Our task is to find the biaxial strain in the (100) plane for which the volume per atom of Mn2SO (P2_1/m) comes to 13.18 Å³, allowing a deviation of 0.02 Å³. The calculations are done with PBEsol in VASP. Runs were not possible at arbitrary settings. We could use -2.4, -1.6, -0.8 and 0 % and no others.

A first run at -2.4 % returns 12.82 Å³. The result so far is too low. Since stretching a crystal usually gives it more volume, the next setting should lie on the side that corrects this, so we ran -0.8 %, which gave 13.05 Å³. A straight line through the last two runs reaches the target at about +0.10 %. The nearest available setting is 0 %, which gives 13.17 Å³. That is close enough to the target of 13.18 Å³, and no further runs were needed. In total the search took three runs.

The next table gathers the runs from this section in the sequence in which they were done.

```
strain (%),volume per atom (Å³)
-2.4,12.82
-0.8,13.05
0,13.17
```